**Search for the pressure that gives Ga4As3P (P3m1) a target density**

The question is at which pressure the density of Ga4As3P (P3m1) reaches 4.88 g/cm³, within 0.02 g/cm³. Calculations with PW91 in GPAW answer it. Calculations can be performed at 0, 1.5, 3, 4.5 and 6 GPa and at no other setting.

At 0 GPa, the first run gives 4.78 g/cm³.

Status: the value is too low. Known relation: pressure raises the density. Next setting: 1.5 GPa. Result: 4.89 g/cm³.

The setting 1.5 GPa gives 4.89 g/cm³. The target is met after two runs.